The search concerns W2MoSi3Ge3 (Cm): which strain along [001] under uniaxial stress gives a uniaxial stress of -3.03 GPa, within 0.60 GPa? It is carried out with PBEsol in GPAW. No settings other than -1.5, -0.75, +0.75 and +1.5 % are available for runs.

At +1.5 %, the first result is 6.05 GPa.

So far the result is too high. It is known that more stretching needs more tensile stress. The next setting was therefore -0.75 %, which gave -3.35 GPa. With this, the target of -3.03 GPa is matched within the tolerance. The search ends here.